### Picking a crystal by density among crystals with the rock-salt structure that contain antimony

The goal is a density of 7.525 g/cm³, within 0.050 g/cm³. There are 11 crystals with the rock-salt structure that contain antimony to choose from, and each is calculated with PET-OMAD-S in UPET only when needed. Known in advance is the mean atomic mass of each candidate, as listed here:

\begin{tabular}{lr}
\hline
candidate & mean atomic mass (u) \\
\hline
TiSb & 84.81 \\
GaSb & 95.74 \\
SnSb & 120.23 \\
YSb & 105.33 \\
CdSb & 117.09 \\
ScSb & 83.36 \\
BiSb & 165.37 \\
ZrSb & 106.49 \\
InSb & 118.29 \\
LaSb & 130.34 \\
GeSb & 97.19 \\
\hline
\end{tabular}

Earlier results for crystals with the rock-salt structure that contain antimony show that those with a higher mean atomic mass mostly have a higher density, and this guides the choice. Starting with GeSb, the result is 6.864 g/cm³. Since the result is too low, we pick a crystal with a higher mean atomic mass, namely CdSb (117.09 u), and get 7.494 g/cm³. That is within the tolerance, so this crystal is the answer, found after two runs.